Calculations with r2SCAN in the unnamed plane-wave code are used to identify which of 16 films with (110) faces that contain platinum reaches a work function of 3.4 eV, within 0.1 eV. The candidates are treated one at a time.

Each candidate's mean nearest-neighbour distance is known from earlier work of this kind and is shown in the following table.

```
candidate           crystal structure                     film  mean nearest-neighbour distance (Å)
Ti2GaPt2Sb(110)                 I-42d                    8.6 Å                                2.537
Zn2Cu2AgAuPt2(110)                  –   9 Å, Au at the surface                                2.596
ZrPtSn(110)              half-Heusler                    6.8 Å                                2.703
ZnCuAgPt(110)                       –   9 Å, Ag at the surface                                2.596
Y2ZnPt(110)                    P4/mmm                    5.0 Å                                2.842
Zn2CdCu2AgPt2(110)                  –   9 Å, Cd at the surface                                2.595
YPt2Ge2(110)                   P4/nmm                    4.2 Å                                2.524
Li2PtSb(110)                    F-43m                   13.5 Å                                2.644
TiPtGe(110)              half-Heusler                    8.4 Å                                2.510
Al5Ni2PtRu2(110)               P4/mmm                    6.4 Å                                2.486
Hf4MnCuPt2(110)                     –   9 Å, Mn at the surface                                2.641
Hf4CuAuPt2(110)                     –   9 Å, Au at the surface                                2.755
Zn2Cu2AgPdPt2(110)                  –   9 Å, Pd at the surface                                2.590
Fe3Co5Pt2(110)                      –  10 Å, Pt at the surface                                2.414
PtS2(110)                        Pa-3                   10.3 Å                                2.272
NiPtSi2(110)                   Pmc2_1                    8.8 Å                                2.296
```

Previous results for films with (110) faces that contain platinum reveal that the mean nearest-neighbour distance and the work function tend to move in opposite directions, those with a larger mean nearest-neighbour distance mostly having a smaller work function. This helps to narrow the search.

The first candidate is ZrPtSn(110), whose work function comes out as 4.2 eV.

Too high, then. Moving to a larger mean nearest-neighbour distance leads to Y2ZnPt(110) (2.842 Å), for which the calculation returns 3.3 eV.

With this value close to 3.4 eV, the search has found its crystal after two runs.